## A crystal with the wanted net spin moment per atom among crystals of four elements

I looked for a net spin moment per atom of 0.480 μB, within 0.030 μB, among 15 crystals of four elements. Each candidate was calculated in turn, using PBEsol in VASP.

From earlier calculations, the candidates have the following mean nearest-neighbour distances.

| candidate | mean nearest-neighbour distance (Å) |
|---|---|
| Zn2Co6SeC (P4/mmm) | 2.0753 |
| HfTi2PbO6 (P4/mmm) | 2.0691 |
| CoCu5AgPt (Pmm2) | 2.5175 |
| Fe3CoNi4Pt4 (Pmm2) | 2.5683 |
| BaFe2P2I2 (Immm) | 2.3860 |
| K2Ni3SbO8 (R-3m) | 2.0536 |
| TiRuPb4O8 (Cmmm) | 2.1142 |
| ZrHfCrN3 (I4mm) | 2.1111 |
| Cd2FeAgO4 (P2/m) | 2.1062 |
| LiScVS4 (P2/m) | 2.4228 |
| Co2Pt2GePb (P-6m2) | 2.5225 |
| MgCdCuO3 (P3m1) | 2.0130 |
| Ba2SrRuS6 (R-3) | 2.5493 |
| MnBiSeS (P3m1) | 2.5875 |
| NbCrS2O10 (P4) | 1.5803 |

Among crystals of four elements, a larger mean nearest-neighbour distance mostly goes with a larger net spin moment per atom. That guides the choice here.

The first run was for HfTi2PbO6. It gave a net spin moment per atom of 0.000 μB.

The value was too low, so the next candidate needed a larger mean nearest-neighbour distance. Co2Pt2GePb has 2.5225 Å. Its result was 0.474 μB.

This one fits, so I stopped here.